## Finding the right pressure for a chosen lattice parameter c in CdAs2 (I4_122)

The goal is a lattice parameter c of 4.655 Å for CdAs2 (I4_122), give or take 0.002 Å. The question is what pressure gets there. We use PBEsol calculations in VASP 6.6.1 to find out. Runs were possible at a fixed set of settings only. These were 0, 1.5, 3 and 4.5 GPa.

A first calculation at 0 GPa gives 4.672 Å. It is known that pressure usually shortens the lattice parameters. With the value too high, the search turns to 1.5 GPa. The result there is 4.655 Å. The target is reached, and the search ends after two runs.